Among 16 crystals of space group P3m1, a crystal with a Young's modulus of 77 GPa (tolerance 10 GPa) is sought. Candidates are calculated one after the other with PET-OMAD-S using UPET. The table below lists the candidates together with their mean nearest-neighbour distance, as obtained in earlier calculations.

| candidate | mean nearest-neighbour distance (Å) |
|---|---|
| TaVWC3 | 2.14 |
| LuAlP2 | 2.43 |
| TaSi3Ge3C | 2.22 |
| ScAlN2 | 1.94 |
| AlGa2SbAs2 | 2.48 |
| MgZnCd4Te4Se2 | 2.68 |
| Ga3InSb3As | 2.60 |
| ZrTiNbN3 | 2.17 |
| CsKSn2P2 | 2.85 |
| MgZn3Te2S2 | 2.46 |
| Ga3P2N | 2.15 |
| CdSiN2 | 1.83 |
| Si2Sn | 2.47 |
| ZrGeC2 | 2.03 |
| Al4AsP3 | 2.38 |
| ScAlGa4N6 | 1.95 |

In earlier results for crystals of space group P3m1, the mean nearest-neighbour distance and the Young's modulus mostly change in opposite directions: a larger mean nearest-neighbour distance is accompanied by a lower Young's modulus. The choice of candidates follows this trend.

Starting with ZrGeC2, the result is 132 GPa.

As the value lies above the target, ZrTiNbN3 is selected, having a larger mean nearest-neighbour distance of 2.17 Å. It gives 337 GPa.

With ZrTiNbN3, the distance to the target increases, so the mean nearest-neighbour distance cannot be the only relevant quantity. The search is carried on. Since the result is too high, a larger mean nearest-neighbour distance is required. The candidate CsKSn2P2 (2.85 Å) gives 39 GPa.

A straight line through the last two results puts the target at a mean nearest-neighbour distance of about 2.76 Å. Of the candidates left, MgZnCd4Te4Se2 comes nearest, at 2.68 Å. It gives 40 GPa.

Since the result is too low, a smaller mean nearest-neighbour distance is required. The candidate Ga3InSb3As (2.60 Å) gives 60 GPa.

A straight line through the last two results puts the target at a mean nearest-neighbour distance of about 2.53 Å. Of the remaining candidates, AlGa2SbAs2 comes nearest (2.48 Å) and gives 83 GPa.

AlGa2SbAs2 meets the target with 83 GPa, after six runs.